The aim was to find, among 15 films with (110) faces, one whose electron affinity is 3.77 eV to within 0.10 eV. I used PBEsol in GPAW 26.7.0 and calculated one candidate at a time.

Values of the band gap from earlier calculations are available for all candidates. They are listed here.

| candidate | crystal structure | film | band gap (eV) |
|---|---|---|---|
| KNaCl2(110) | – | 9 Å, Na at the surface | 4.15 |
| ZnCdTeS(110) | – | 9 Å, S at the surface | 1.05 |
| LiI(110) | rock salt | 4.2 Å | 3.83 |
| SnSe(110) | rock salt | 4.2 Å | 1.13 |
| RbBr(110) | rock salt | 9.7 Å | 3.83 |
| Cu4SeO(110) | P-43m | 13.2 Å | 0.37 |
| CsI(110) | CsCl type | 15.9 Å | 3.47 |
| SiC(110) | zinc blende | 9.3 Å, H-capped | 1.90 |
| Sn(110) | Ia-3 | 5.6 Å, H-capped | 0.97 |
| ZrO2(110) | I4_1/amd | 4.2 Å | 2.71 |
| CaYAsS(110) | P4/mmm | 5.7 Å | 0.69 |
| GaP(110) | zinc blende | 9.7 Å | 0.90 |
| NaHO(110) | P2_1/m | 9.4 Å | 2.93 |
| C(110) | diamond | 8.8 Å, H-capped | 2.12 |
| Cs2Ga2Br3Cl3(110) | Fmm2 | 15.0 Å | 0.96 |

For films with (110) faces, earlier results indicate that a larger band gap mostly goes with a smaller value of electron affinity, and I chose the candidates with this in mind. My first calculation was for Cu4SeO(110). The result is 4.77 eV. That is too high, so I turned next to a crystal with a larger band gap: ZnCdTeS(110), whose band gap is 1.05 eV. It gives 4.48 eV. A straight line through the last two results puts the target at a band gap of about 2.71 eV. Of the remaining candidates, ZrO2(110) comes nearest, at 2.71 eV. It gives 2.58 eV. The linear estimate from the last two results is a band gap of about 1.67 eV. Among the remaining crystals, SiC(110) with 1.90 eV is nearest, and its result is 3.18 eV. A straight line through the last two results puts the target at a band gap of about 1.10 eV. Of the remaining candidates, SnSe(110) comes closest (1.13 eV), and it gives 3.67 eV. So this is the crystal that the search was meant to find, reached after five runs.